At which share of Sr replaced by Ca does the lattice parameter b of Sr2LiPt (Cm) reach 4.333 Å, within 0.007 Å? This was determined with HSE06 calculations in the unnamed code. At 0, 33.3, 50, 83.3 and 100 %, and at no other setting, runs could be performed.

A value of 4.291 Å is obtained in the first run, at 83.3 %. Because the value is too low and one point alone gives no direction, the next run is placed at 33.3 %. It yields 4.352 Å. Next, 50 % is chosen as the available setting nearest to 49 %, where a straight line through the last two results meets the target. It gives 4.330 Å. With this value inside the tolerance, the search is complete.